The density of Sr2RuSnO6 (I4/m) is to be brought to 6.25 g/cm³, within 0.01 g/cm³. The required strain along [100] under uniaxial stress is found by runs with PBE, done in VASP 6.6.1. No settings other than -2.4, -1.2, 0, +1.2 and +2.4 % can be used for the runs.

The first run is made at +2.4 %. It gives 6.11 g/cm³.
The present value is too low. The side to search is set by a known relation: stretching a crystal usually lowers its density. Accordingly +1.2 % is used. It yields 6.15 g/cm³.
The direction was right, but the step was too short. The next run is made at 0 %. The result is 6.18 g/cm³.
The last two runs are joined by a straight line. It meets the target at about -2.8 %. At -2.4 %, the nearest setting, 6.24 g/cm³ is found.
The result is close enough to 6.25 g/cm³, and the search is complete.

All runs described above are listed below in the order in which they were made.

| strain (%) | density (g/cm³) |
|---|---|
| 2.4 | 6.11 |
| 1.2 | 6.15 |
| 0 | 6.18 |
| -2.4 | 6.24 |